### Which of the crystals of space group P4/nmm has the target maximum zone-centre phonon frequency without LO shift?

The aim is to find, among 16 crystals of space group P4/nmm, one whose maximum zone-centre phonon frequency without LO shift is 433.4 cm⁻¹ to within 20.0 cm⁻¹. Each candidate is calculated in turn with r2SCAN, using VASP. We already have the mean nearest-neighbour distance for all candidates from earlier calculations. Here they are:

<table>
<tr><th>candidate</th><th>mean nearest-neighbour distance (Å)</th></tr>
<tr><td>TaAg</td><td>2.793</td></tr>
<tr><td>ThIr2Si2</td><td>2.583</td></tr>
<tr><td>SiSnSe</td><td>2.733</td></tr>
<tr><td>SrMgSi</td><td>2.974</td></tr>
<tr><td>LaRuSi</td><td>2.649</td></tr>
<tr><td>KCdP</td><td>2.944</td></tr>
<tr><td>WO3</td><td>1.829</td></tr>
<tr><td>BaCdAsF</td><td>2.721</td></tr>
<tr><td>KCdBi</td><td>3.246</td></tr>
<tr><td>TaMoN</td><td>2.198</td></tr>
<tr><td>SrClF</td><td>2.698</td></tr>
<tr><td>ThBi2</td><td>3.278</td></tr>
<tr><td>BaCdSbF</td><td>2.811</td></tr>
<tr><td>LaCuSeO</td><td>2.441</td></tr>
<tr><td>CsCdP</td><td>3.016</td></tr>
<tr><td>TaNbN</td><td>2.240</td></tr>
</table>

Among crystals of space group P4/nmm, a larger mean nearest-neighbour distance has mostly gone with a lower maximum zone-centre phonon frequency without LO shift in earlier results. We use that to guide the choice.

We start with SrMgSi, which gives a maximum zone-centre phonon frequency without LO shift of 306.2 cm⁻¹.

Too low a value calls for a smaller mean nearest-neighbour distance. The candidate TaAg, with 2.793 Å, is calculated next and gives 161.4 cm⁻¹.

With TaAg, the result went the wrong way despite the rule of thumb. The mean nearest-neighbour distance is not the whole story, but we continue. Since the value is too low, the next candidate has a smaller mean nearest-neighbour distance: LaCuSeO with 2.441 Å, giving 445.3 cm⁻¹.

That matches the target of 433.4 cm⁻¹, and the search ends after three runs.